**Candidates for a given maximum zone-centre phonon frequency without LO shift from crystals of space group Immm**

The question is which of 8 crystals of space group Immm has a maximum zone-centre phonon frequency without LO shift of 640 cm⁻¹, within 10 cm⁻¹. The maximum zone-centre phonon frequency without LO shift is calculated one candidate at a time with SevenNet-l3i5 in SevenNet.

The table below gives the mean nearest-neighbour distance of each candidate, taken from earlier calculations.

| candidate | mean nearest-neighbour distance (Å) |
|---|---|
| Ti2NbCN2 | 2.1564 |
| ZrTi4N5 | 2.1307 |
| Zr3GeO8 | 2.0060 |
| YCr2B6 | 1.9315 |
| Li2PdSe2 | 2.4997 |
| Mg2SnS3 | 2.6220 |
| V2CrN3 | 2.0442 |
| Zr2GeO6 | 2.1338 |

Earlier results indicate a rule for crystals of space group Immm. Those with a larger mean nearest-neighbour distance mostly show a lower maximum zone-centre phonon frequency without LO shift. The search relies on this rule.

The first candidate is Zr3GeO8. Its maximum zone-centre phonon frequency without LO shift comes out as 761 cm⁻¹. The result exceeds the target. So we choose Zr2GeO6, whose mean nearest-neighbour distance is larger at 2.1338 Å. Its result is 643 cm⁻¹. This matches the target of 640 cm⁻¹ within the tolerance. It is the crystal that was sought.